Search over share of Sr replaced by Ba for Sr2BrN (R-3m). Goal: entropy at 298 K 42.0 J/(K·mol of atoms) ± 0.4 J/(K·mol of atoms). Each run uses PBEsol in VASP 6.6.1. The available settings are limited to 0, 25, 50, 75 and 100 %.

The first run, at 100 %, gives 44.0 J/(K·mol of atoms). Run one sat at the edge of the available settings and came out too high. With one side left to search, 75 % is next. Result: 41.7 J/(K·mol of atoms). This meets the target of 42.0 J/(K·mol of atoms) within tolerance, so no further runs are needed. Interpolating between the runs gives about 78.3 % for exactly 42.0 J/(K·mol of atoms).